The aim is to find the pressure at which the energy of the first bright exciton of ZnH6C2 (P2_1/c) reaches 5.00 eV within 0.01 eV. Each run uses HSE06+BSE in VASP 6.6.1. The geometries used here come from an earlier relaxation with HSE06+D3. Only the settings 0, 1, 2, 3 and 4 GPa are available for calculation.

The search starts at 0 GPa, which gives 4.65 eV. A value that is too low at the end of the range leaves only one direction open. This was the case for the first run. The next run used 1 GPa. The calculation gave 4.85 eV. A linear estimate from the last two runs places the target near 1.8 GPa. The run at 2 GPa, the nearest available setting, gives 4.93 eV.

The last two runs, joined by a straight line, point to about 2.9 GPa. The closest available setting, 3 GPa, gives 4.97 eV. From a straight line through the last two results, the target lies at about 3.8 GPa. The next run is at 4 GPa and gives 5.00 eV. This is within the tolerance. The search is complete.